## A search of crystals that contain tungsten for a specified maximum zone-centre phonon frequency without LO shift

Among 15 crystals that contain tungsten, one is sought whose maximum zone-centre phonon frequency without LO shift equals 431.95 cm⁻¹ within 30.00 cm⁻¹. The candidates are calculated one after the other with PET-OMat-S in UPET. Earlier calculations provide the mean nearest-neighbour distance for every candidate, as shown below.

| candidate | structure | mean nearest-neighbour distance (Å) |
|---|---|---|
| NbW2C3 | P-6m2 | 2.11 |
| AlWN2 | P3m1 | 1.91 |
| Nb2Fe8WMo | P3m1 | 2.47 |
| VW2N3 | P-6 | 2.03 |
| Ta2WSi3 | Cmcm | 2.52 |
| ReWMoO9 | P2/m | 1.90 |
| WTeO6 | P2_1 | 1.92 |
| Ta2W3Mo | Cmm2 | 2.75 |
| NbPtIrW5 | Pmm2 | 2.59 |
| VW3N4 | P3m1 | 1.96 |
| W2MoC3 | P-6m2 | 2.21 |
| ZrWN2 | Pmma | 2.23 |
| VW2Si3Ge3 | I4mm | 2.61 |
| Nb6W | Fmmm | 2.81 |
| WGeO5 | Amm2 | 1.89 |

The choice is guided by earlier results for crystals that contain tungsten: where the mean nearest-neighbour distance is larger, the maximum zone-centre phonon frequency without LO shift mostly takes a smaller value. For ZrWN2, the first candidate, the calculation gives 544.20 cm⁻¹. The result lies above the target. The next choice is therefore Ta2WSi3, whose mean nearest-neighbour distance of 2.52 Å is larger. Its result is 436.45 cm⁻¹. This crystal therefore satisfies the condition, and the search ends after two runs.